The task is to find the pressure at which the minimum direct gap of BaTiV2O8 (I-4m2) reaches 1.86 eV, to within 0.01 eV. Calculations with r2SCAN in VASP are used to answer it. The crystal structures were relaxed beforehand with LDA. Only the settings 0, 1.5, 3 and 6 GPa are available for calculation.

Starting at 0 GPa, the value obtained is 1.82 eV. The initial run was made at a limit of the range, and its value is below the target. With only one side left to explore, the next run is 1.5 GPa. The result is 1.86 eV. That is close enough to the target, and the search stops at this point.